Aim: find the pressure at which ZnAlGaSe4 (I-4) has a mean nearest-neighbour distance of 2.400 Å, within 0.001 Å. Calculations with LDA in VASP. Available settings for the runs: 0, 0.5, 1 and 2 GPa. No other values can be run.

Initial setting 0.5 GPa. Result: 2.396 Å. Value too low at this point. Because pressure usually brings the atoms closer together, the correction points toward 0 GPa. Run at 0 GPa: 2.400 Å. That meets the target 2.400 Å within tolerance. Search stopped after two runs.